## Screening crystals of space group Cm by mean nearest-neighbour distance

I wanted to find, among 12 crystals of space group Cm, one with a mean nearest-neighbour distance of 2.40 Å give or take 0.04 Å. Each candidate was calculated in turn with PET-MAD-S 1.6 in UPET.

The mean atomic mass is already known for every candidate, as listed below.

| candidate | mean atomic mass (u) |
|---|---|
| WMoSbP3 | 82.41 |
| KLi3Tl2I3Br3 | 90.76 |
| Al3Ga2BN6 | 26.27 |
| YAl3In4N8 | 46.32 |
| Zr3HfSi4C8 | 41.29 |
| Bi2Sb2Te3Se3 | 128.12 |
| ZnCd4Hg3Se8 | 109.28 |
| Ta5NbC3 | 114.85 |
| Zn6Se5S | 68.27 |
| Si3PbC4 | 42.44 |
| SrHfAs6 | 89.46 |
| AlGaIn3Sb4As | 100.31 |

For crystals of space group Cm, earlier results show that those with a higher mean atomic mass mostly have a larger mean nearest-neighbour distance, so I used that to guide the choice.

The first run, on Bi2Sb2Te3Se3, gives 2.88 Å. With the value too high, the next candidate is SrHfAs6, with a lower mean atomic mass (89.46 u). It yields 2.58 Å. A straight line through the last two results puts the target at a mean atomic mass of about 66.26 u. Of the candidates left, Zn6Se5S comes nearest with 68.27 u, and it gives 2.42 Å. This is the one, and the search ends here.